# Looking for the right density of states near the Fermi level among crystals of space group P-6m2

We're looking among 9 crystals of space group P-6m2 for one with a density of states near the Fermi level of 0.27 states/eV per atom, to within 0.01 states/eV per atom. We work through them one by one, using PBE in PySCF 2.15.1. For the structures, we started from ones relaxed with PBE+D3(BJ). The table below gives the mean atomic mass for all candidates, known in advance.

\begin{tabular}{lr}
\hline
candidate & mean atomic mass (u) \\
\hline
ZnGeN2 & 42 \\
ZnSnN2 & 53 \\
NbWS4 & 67 \\
ReMoSe2S2 & 84 \\
NbMoSe2S2 & 68 \\
ReWTe2Se2 & 131 \\
TaMoSe2S2 & 83 \\
ZnSiN2 & 30 \\
Ga2PN & 46 \\
\hline
\end{tabular}

Looking at earlier results for crystals of space group P-6m2, we see that a higher mean atomic mass usually comes with a higher density of states near the Fermi level. That tells us where to look.

We start with TaMoSe2S2, and its density of states near the Fermi level comes out at 0.44 states/eV per atom. Too high. Next is ZnGeN2, whose mean atomic mass is lower at 42 u, and it gives 0.38 states/eV per atom. Since the result is above the target, we pick ZnSiN2 with its lower mean atomic mass of 30 u. That gives 0.27 states/eV per atom. This one meets the target of 0.27 states/eV per atom within the tolerance, which makes it the crystal we were after.